We looked among 8 films with (11-20) faces for one whose electron affinity came to 4.2 eV, within 0.1 eV, calculating one candidate after another with HSEsol in VASP 6.6.1. The structures used here had first been relaxed with PBEsol.

The band gap of the candidates had been calculated before, and the values appear in the table below.

| candidate | crystal structure | film | band gap (eV) |
|---|---|---|---|
| Na4H2ICl(11-20) | – | 7 Å, I at the surface | 4.3 |
| VInC2(11-20) | R3m | 10.2 Å | 1.0 |
| Al4C3(11-20) | R-3m | 8.3 Å | 1.7 |
| GeTe(11-20) | R3m | 10.4 Å | 0.8 |
| Si5Sn(11-20) | P3m1 | 5.9 Å, H-capped | 2.1 |
| GaCuO2(11-20) | P6_3/mmc | 7.4 Å | 2.1 |
| Al5As2P3(11-20) | R3m | 7.9 Å | 1.9 |
| AlGaInAs3(11-20) | P3m1 | 6.2 Å | 0.9 |

The choice of candidates drew on a pattern seen earlier in films with (11-20) faces: where the band gap was larger, the electron affinity was mostly smaller. Al4C3(11-20) was calculated first. Its electron affinity came to 3.6 eV. That was too low, so the next candidate had a smaller band gap: VInC2(11-20), with 1.0 eV. It gave 3.6 eV. Since the value was below the target, GeTe(11-20) was tried next, with a smaller band gap of 0.8 eV. The result was 4.2 eV. The match was close enough to 4.2 eV, and the search among the crystals ended with this one.